We are looking among 8 crystals of the NiAs type that contain tin for one with a minimum optical phonon frequency of 53 cm⁻¹, give or take 3 cm⁻¹. Candidates are calculated one by one with PBEsol in the unnamed code. The mean nearest-neighbour distance for each candidate is already known from earlier calculations:

\begin{tabular}{lr}
\hline
candidate & mean nearest-neighbour distance (Å) \\
\hline
PtSn & 2.7302 \\
RhSn & 2.6641 \\
TiSn & 2.7825 \\
CoSn & 2.5638 \\
PdSn & 2.7238 \\
NiSn & 2.5496 \\
InSn & 3.0590 \\
AuSn & 2.8157 \\
\hline
\end{tabular}

Earlier work on crystals of the NiAs type that contain tin gives a useful rule of thumb: larger mean nearest-neighbour distance, mostly lower minimum optical phonon frequency. That is what steers the next pick. Our first run is on PdSn, which gives 110 cm⁻¹. Since the value is too high, we try AuSn, which has a larger mean nearest-neighbour distance of 2.8157 Å. Result: 53 cm⁻¹. Done. AuSn gives 53 cm⁻¹, close enough to 53 cm⁻¹, and it took two runs.